# Which of the crystals of two elements has the effective electron mass we are after?

Here we search for an effective electron mass of 0.13 mₑ, within 0.01 mₑ, among 11 crystals of two elements. Candidates are calculated one at a time with PBEsol in FLEUR. The crystal structures had been relaxed with r2SCAN before these calculations.

The table below lists the minimum direct gap for each candidate, taken from earlier calculations.

| candidate | structure | minimum direct gap (eV) |
|---|---|---|
| Li3Sb | P6_3/mmc | 1.758 |
| SiGe | zinc blende | 1.621 |
| MgSe | rock salt | 2.456 |
| Rb2S | antifluorite | 2.300 |
| Na3Sb | P6_3/mmc | 0.405 |
| SiSn | zinc blende | 0.554 |
| NaBr | rock salt | 4.061 |
| CaO | rock salt | 3.931 |
| ZnO | P4_2/mnm | 0.717 |
| GaAs | zinc blende | 0.398 |
| BeTe | zinc blende | 3.630 |

For crystals of two elements, a larger minimum direct gap mostly goes with a larger effective electron mass, according to earlier results. This helps us decide which candidate to try.

The first candidate is MgSe, and its effective electron mass comes out as 0.28 mₑ. We need a lower result, which points to a smaller minimum direct gap. ZnO, with 0.717 eV, gives 0.15 mₑ. Fitting a straight line through the last two results, the target lies near a minimum direct gap of 0.449 eV. So we try Na3Sb, with a minimum direct gap of 0.405 eV, and obtain 0.06 mₑ. A linear estimate gives a minimum direct gap of about 0.648 eV for the target. The nearest remaining candidate is SiSn (0.554 eV), which gives 0.13 mₑ. That is close enough to the target of 0.13 mₑ, so the search ends with this crystal after four runs.